Searching crystals of four elements for a target volume per atom

The task is to find, among 16 crystals of four elements, a crystal whose volume per atom is 19.6 Å³ within 0.6 Å³. Each candidate is calculated in turn with PBEsol, using VASP.

Each candidate comes with its mean atomic mass, which is already known:

```
candidate	structure	mean atomic mass (u)
Ba2LaNbO6	Pmm2	60.2
LaAlSi2O7	C2	30.4
Bi4P4Te3S3	P2/m	102.8
Sr2Ca2As2O	I4/mmm	60.2
CaHfCd2Sn4	P4/mmm	114.8
Pd2Sb2PCl	P2_1	87.1
CoPb2TeSe2	P3m1	126.5
AlGa3Sb2N2	Cmm2	63.5
BaInAuAs2	P3m1	119.8
HfCrRuN3	I4mm	62.3
Al4SbP2N	Pmm2	38.2
Nb4SiGe2Sn3	Imm2	90.1
Zn2Cd2Se3S	Pm	78.1
MnInNiCu	P4/mmm	73.0
In6Sb2As3P	Cm	99.0
SnBiSbTe4	I-4m2	137.1
```

Earlier results hold a useful trend for crystals of four elements. Their volumes per atom mostly rise with their mean atomic masses, so a higher mean atomic mass points to a larger volume per atom, and this guides the choice.

The first candidate is CaHfCd2Sn4, with a volume per atom of 23.2 Å³. Too high, so we move to a lower mean atomic mass. For In6Sb2As3P, with 99.0 u, the result is 24.4 Å³. Against the rule of thumb, In6Sb2As3P moved the value away from the target. The mean atomic mass alone does not decide the outcome. For MnInNiCu, chosen for its lower mean atomic mass of 73.0 u after a result that was too high, the calculation gives 13.7 Å³. A straight line through the last two points reaches the target at a mean atomic mass near 87.3 u. Closest among the rest is Pd2Sb2PCl, with 87.1 u, giving 20.0 Å³. That meets the tolerance. The search ends here after four runs.